**The biaxial strain in its plane at which PbI2 (single layer) attains a chosen mean nearest-neighbour distance**

The aim here is to find the biaxial strain in its plane at which PbI2 (single layer) has a mean nearest-neighbour distance of 3.2494 Å to within 0.0007 Å. We address this with r2SCAN in VASP 6.6.1. Runs are available at -1, -0.5, 0, +0.5 and +1 % and at no other settings.

Beginning at +1 %, we find 3.2637 Å. The value so far is too high. Since stretching a crystal usually moves its atoms apart, the next run moved to +0.5 %, which gave 3.2600 Å. From a straight line through the last pair of results, the target should be reached near -0.93 %. The nearest setting available to us is -1 %, and it yields 3.2492 Å. This is within the tolerance of the target value, so the search ends here after three runs.